Looking through crystals that contain cadmium for a given minimum direct gap

The question is which of 10 crystals that contain cadmium has a minimum direct gap of 1.270 eV, within 0.060 eV. I calculated the minimum direct gap for one candidate at a time, with r2SCAN in GPAW 26.7.0. Each candidate's formation energy is known from earlier calculations, as follows:

| candidate | formation energy (eV/atom) |
|---|---|
| MgCd2SeS2 (Imm2) | −1.0573 |
| Cd3SeS2 (P3m1) | −0.7921 |
| BeCd2SeS2 (Imm2) | −0.8729 |
| CdSe (zinc blende) | −0.7561 |
| CdSnPbCl6 (P312) | −1.2297 |
| CsCdCl3 (cubic perovskite) | −1.7921 |
| Mg3CdSeS3 (Amm2) | −1.4106 |
| Cd3SeS2 (Imm2) | −0.7950 |
| Cd3Hg3Te5Se (P3m1) | −0.4040 |
| ZnCd3PbTe4Se (C222) | −0.4937 |

The choice was guided by earlier results for crystals that contain cadmium. In those, a higher formation energy mostly came with a smaller minimum direct gap.

The first candidate is ZnCd3PbTe4Se. Its minimum direct gap comes out as 1.072 eV. Too low, so I picked CdSe, whose formation energy is lower at −0.7561 eV/atom. Its result is 1.024 eV. CdSe took the result further from the target. That shows the formation energy is only a rough guide. Since the value is too low, the next choice is BeCd2SeS2, with a lower formation energy of −0.8729 eV/atom. Its result is 2.032 eV. The last two results, on a straight line, reach the target at a formation energy near −0.7846 eV/atom. Among the candidates left, Cd3SeS2 (P3m1) is nearest with −0.7921 eV/atom. It comes out at 1.145 eV. The result is below the target. I moved to a crystal with a lower formation energy, Cd3SeS2 (Imm2) with −0.7950 eV/atom. It comes out at 1.271 eV. This is the one. The search among the crystals stops here.